## Finding the shear strain between [11-20] and [1-100] at which Ti (hcp) reaches a target mean nearest-neighbour distance

In this protocol the shear strain between [11-20] and [1-100] is varied until the mean nearest-neighbour distance of Ti (hcp), calculated with r2SCAN in VASP 6.6.1, matches 2.8641 Å within 0.0010 Å. Runs are available at 0, +1.5, +3 and +4.5 % and at no other setting.

At +4.5 %, the starting point of the search, the result is 2.8506 Å. The extreme setting used in the first run produced a value that was too low, which leaves only one side of the range open. The run with +3 % follows and gives 2.8570 Å. Fitting a straight line to the last two results suggests a setting of about +1.3 %. The run at +1.5 %, which is closest to this estimate, gives 2.8640 Å. Since this falls inside the tolerance, the search ends, after three runs in total.